Matching a target elastic constant C13 within a set of crystals of three elements

Search among 13 crystals of three elements for an elastic constant C13 of 122.3 GPa, within 4.0 GPa. Method: MACE-MPA-0 in MACE, one candidate per run. Volume per atom from earlier calculations, by candidate:

```
candidate  structure  volume per atom (Å³)
Zr2V3Mn         R-3m                  16.0
LaAl2C        P6_222                  17.2
Al2CO          P-4m2                  11.3
MgTiO3           R-3                  10.6
Cu3AuSn4       P-3m1                  20.5
In3NiAg         P3m1                  20.6
Sc2AsO          R-3m                  15.8
FeCoPd         P-3m1                  13.0
Ti2MoN3        P-3m1                   9.8
Mn3Zn4Re      P4/mmm                  13.9
Mg2PBr          R-3m                  22.0
Ni3PdSi8      P4/mmm                  14.2
MgHgSe2         P3m1                  29.1
```

For crystals of three elements, earlier results indicate that elastic constants C13 mostly fall as volumes per atom rise. Candidates are chosen accordingly. In3NiAg is calculated first: 50.9 GPa. Below target. Mn3Zn4Re, whose volume per atom is smaller at 13.9 Å³, gives 112.3 GPa. A straight line through the last two results puts the target at a volume per atom of about 12.8 Å³. Nearest among those left: FeCoPd (13.0 Å³), giving 93.5 GPa. The value for FeCoPd departs from the target, against expectation from volume per atom. Other factors matter. The search continues. With the result below the target, I go to a smaller volume per atom and calculate Ti2MoN3 (9.8 Å³). It gives 211.5 GPa. By a linear estimate from the last two results, the target lies at about 12.2 Å³ in volume per atom. Next is Al2CO (11.3 Å³): 122.3 GPa. This crystal satisfies the search for 122.3 GPa. Total: five runs.